The question is at which pressure the band gap of Ta2Pb2O7 (Fd-3m) reaches 1.63 eV, within 0.01 eV. Calculations with PBEsol in FLEUR answer it. These calculations start from structures relaxed with PBE. Runs are available only at 0, 3, 6 and 12 GPa.

The first setting is 0 GPa. It gives 1.67 eV. Too high a result at the end of the range leaves only one direction open. The first run gave such a result. The next run therefore uses 3 GPa. It yields 1.63 eV. The result is close enough to the target. The search took two runs.